Finding a crystal with a set density of states near the Fermi level among crystals of space group P3m1 that contain ruthenium

The task was to find, among 9 crystals of space group P3m1 that contain ruthenium, one whose density of states near the Fermi level was 1.138 states/eV per atom within 0.030 states/eV per atom. Candidates were calculated one at a time with PBEsol in VASP.

Earlier calculations had given the mean nearest-neighbour distance for every candidate, as listed below.

```
candidate	mean nearest-neighbour distance (Å)
Ru2MoCN2	2.03
Rh3Ru7	2.62
CrRu2WN4	2.03
CuAg2Ru	2.65
NiCuRu	2.50
AlRu	2.57
AgPt2Ru	2.69
TiRuMo2N4	2.10
HfNbRuN3	2.16
```

In earlier results for crystals of space group P3m1 that contain ruthenium, the density of states near the Fermi level was mostly higher when the mean nearest-neighbour distance was larger. The candidates were chosen with this in mind. The first candidate was CrRu2WN4, with a density of states near the Fermi level of 0.696 states/eV per atom. The result was below the target, so NiCuRu came next, at a larger mean nearest-neighbour distance of 2.50 Å. It gave 1.141 states/eV per atom. With this result the crystal was identified, and the search was complete.